### Biaxial strain in the (0001) plane and the density of Ge2Bi2Te5 (R3m)

For Ge2Bi2Te5 (R3m), the question is which biaxial strain in the (0001) plane gives a density of 7.165 g/cm³ within 0.010 g/cm³. Each run is an LDA calculation in CP2K 2026.2. The answer is limited to the computed settings, which are 0, +0.75, +1.5 and +2.25 %.

The first run, at 0 %, gives 7.322 g/cm³.

The last result is too high. As stretching a crystal usually lowers its density, the next candidate is +1.5 %, whose run gives 7.198 g/cm³.

Drawing a straight line through the last two runs puts the target near +1.90 %. The closest available setting is +2.25 %, which gives 7.139 g/cm³.

Neither +1.5 % nor +2.25 %, two neighbouring settings, gives a result within the tolerance, although the target of 7.165 g/cm³ lies between them. Setting +2.25 % is closer, with 7.139 g/cm³. The target would be reached at about +1.92 % on a straight line between the two.